### The band gap of crystals of space group R3 and a search for a set value

Among 10 crystals of space group R3, we look for one with a band gap of 3.02 eV, to within 0.10 eV. Candidates are calculated one after another with LDA in VASP.

Each candidate comes with its mean atomic mass, which is already known:

```
candidate  mean atomic mass (u)
SnPbBi2O6                    84
Mg2ZrGeO6                    31
Zn6TeSe5                     76
ZnCdSn2O6                    51
Cd6TeSe5                    100
Mg5ZnS6                      32
Os4Si3Ge                    115
Hg6TeSe5                    144
LuAlGa2S6                    53
Ag2SiTeO6                    47
```

Among crystals of space group R3, a higher mean atomic mass mostly goes with a smaller band gap, as earlier results show. The search uses this to pick candidates.

1. Starting with Zn6TeSe5, the band gap comes out as 1.15 eV.
2. Too low, so we move to a lower mean atomic mass. For Mg2ZrGeO6, with 31 u, the result is 4.19 eV.
3. The linear estimate from the last two results places the target near a mean atomic mass of 48 u. The closest candidate left is Ag2SiTeO6 (47 u), which yields 0.45 eV.
4. A straight line through the last two results puts the target at a mean atomic mass of about 36 u. Of the remaining candidates, Mg5ZnS6 comes nearest, at 32 u, and gives 3.09 eV.

This is the crystal sought. It was found after four runs.